**The band gap of crystals of space group P-43m and the search for a target value**

We want to find which of 11 crystals of space group P-43m has a band gap of 3.37 eV, within 0.10 eV. We calculate the band gap for one candidate at a time with LDA in SIESTA. The crystal structures come from an earlier relaxation with PBEsol.

For every candidate, the mean atomic mass is already known. The table shows these values.

```
candidate  mean atomic mass (u)
Zr3HfSe8                   90.3
Na2Cd3S4                   56.8
Ti4Ge3C                    52.7
Ta3SiC4                    77.4
MnInNiAu                  106.4
TaCu3S4                    62.5
Al3GaP4                    34.3
Ge3Sn4C                    88.1
Hf3TiO8                    59.3
MnPtSb                    123.9
InB3N4                     25.4
```

The choice follows a trend from earlier results. In crystals of space group P-43m, the band gap is mostly smaller when the mean atomic mass is higher.

1. We start with MnPtSb, whose band gap comes out at 0.00 eV.
2. The value falls short of the target. We therefore try Ti4Ge3C, which has a lower mean atomic mass of 52.7 u, and obtain 0.00 eV.
3. Because the result is too low, we move to a lower mean atomic mass and choose InB3N4 (25.4 u). Its result is 3.40 eV.

That is close enough to 3.37 eV, and the search ends with this crystal.